At which biaxial strain in the (010) plane does Zn4Cd2SnPbTe8 (Pm) have a density of 5.631 g/cm³, within 0.020 g/cm³? We answer this question with r2SCAN calculations in VASP. Only the settings -2.4, -1.2, 0, +1.2 and +2.4 % are open to us for calculations.

The search starts at +1.2 %, where the result is 5.729 g/cm³.

So far the result is too high. We know that stretching a crystal usually lowers its density. This points to +2.4 %, which yields 5.639 g/cm³. Since the value is within the tolerance, the search ends.